The task is to pick, from 14 films that contain oxygen, one with an ionisation energy of 8.36 eV, allowing 0.20 eV either way. The ionisation energy of each candidate is calculated with PBE+D3(BJ) in SIESTA 5.4.2, one at a time. Keep in mind that a different method, PBE, was used to relax the crystal structures before these calculations were done.

We begin with what earlier calculations tell us: the band gap of every candidate, shown in the table below.

```
candidate         crystal structure    film  band gap (eV)
Ga2O3(0001)                    R-3c   6.8 Å           2.84
LaLuO3(001)                    Pnma   5.8 Å           3.21
AlGaCu2O4(11-20)              P-3m1   4.4 Å           0.93
K4I2O(100)                   I4/mmm   8.0 Å           1.13
MgGeO3(001)                    C2/c  10.3 Å           2.09
CdSO4(100)                   Pmn2_1   9.9 Å           2.68
MgAlInO4(11-20)                 R3m   8.3 Å           1.76
GeO2(100)                    rutile   4.5 Å           2.44
LaAgO2(11-20)              P6_3/mmc   3.8 Å           2.94
MgZnO2(11-20)                  R-3m   6.1 Å           0.93
Mg2ZnCdO4(11-20)                R3m   6.2 Å           1.23
SiGeN2O(010)                     Cm   7.5 Å           1.39
Mg3ZnO4(11-20)                 R-3m   7.6 Å           1.32
SiGeO4(100)                    P2_1   8.8 Å           4.08
```

To choose among the candidates, we relied on a trend seen in earlier results for films that contain oxygen: a larger band gap mostly goes with a higher ionisation energy.

The calculation for MgAlInO4(11-20), the first candidate, gives 5.60 eV.

The result is below the target. Following the rule of thumb, we turn to a larger band gap and try LaLuO3(001) (3.21 eV), which gives 5.03 eV.

With LaLuO3(001), the value went the wrong way, contrary to what the rule of thumb suggests. Evidently the band gap alone does not decide the outcome. We carry on. We need to bring the value up, so the next crystal should have a larger band gap. We pick SiGeO4(100) (4.08 eV) and get 8.26 eV.

This crystal fulfils the target of 8.36 eV. It is the one we were looking for, found after three runs.